For Bi2Sb2Te3Se3 (Cm), the formation energy depends on the share of Te replaced by S. Using PBE+D3(BJ) in Quantum ESPRESSO, we search for the share of Te replaced by S that gives -0.289 eV/atom, within 0.008 eV/atom. Consider only 0, 33.3, 66.7 and 100 %, since runs at any other setting are not possible here.

A first calculation at 33.3 % gives -0.257 eV/atom. The result exceeds the target. With only one run the direction is unknown, so we calculate at 100 % as well and obtain -0.381 eV/atom. The target is bracketed by 33.3 % and 100 %. At 66.7 %, inside this interval, the calculation gives -0.295 eV/atom. The value is accepted. In total, three runs were made.